**Which of the crystals that contain tellurium comes closest to a target elastic constant C33?**

Problem: among 10 crystals that contain tellurium, find one with an elastic constant C33 within 2 GPa of 75 GPa. Method: SevenNet-0, in SevenNet 0.13.0, calculating one candidate after another.

For each candidate, the volume per atom is available from earlier calculations, as listed here.

| candidate | structure | volume per atom (Å³) |
|---|---|---|
| Au2HgSiTe4 | I-42m | 32.0 |
| LiTaTe2 | P6_3/mmc | 23.2 |
| Pb2TeSe | P4/mmm | 32.9 |
| NaAlTe2 | P3m1 | 35.5 |
| Zn3TeS2 | R3 | 23.2 |
| Cd2TeSe | R3m | 33.1 |
| BaZrTe3 | P6_3/mmc | 34.4 |
| BeTe | wurtzite | 22.8 |
| Ca2TeO | R-3m | 22.9 |
| GdScTe2 | R-3m | 27.9 |

We can be guided by a trend seen before in crystals that contain tellurium: those with a larger volume per atom mostly have a lower elastic constant C33. A calculation for NaAlTe2 comes first and yields 31 GPa. Too low. We therefore choose GdScTe2, whose volume per atom is smaller (27.9 Å³), and find 67 GPa. The value falls short, which points to a crystal with a smaller volume per atom. For LiTaTe2 (volume per atom 23.2 Å³) the calculation yields 74 GPa. That matches the target of 75 GPa, and the search is complete.